Calculations with r2SCAN, performed in VASP, are used to determine the pressure at which ZrSi2O6 (C222) attains a density of 2.794 g/cm³, within 0.008 g/cm³. Results may be obtained at 0, 1.5, 3, 4.5 and 6 GPa, but not at intermediate or other settings.

The search begins at 0 GPa, where the result is 2.631 g/cm³.
At this stage the result was too low. It is known that pressure raises the density. Accordingly, the search moved to 1.5 GPa, where the calculated value was 2.669 g/cm³.
A straight line through the last two runs reaches the target at about 6.4 GPa. The nearest available setting, 6 GPa, gives 2.791 g/cm³.
This satisfies the tolerance. In total the search comprised three runs.

The runs described above are listed in the following table in the order in which they were carried out.

| pressure (GPa) | density (g/cm³) |
|---|---|
| 0 | 2.631 |
| 1.5 | 2.669 |
| 6 | 2.791 |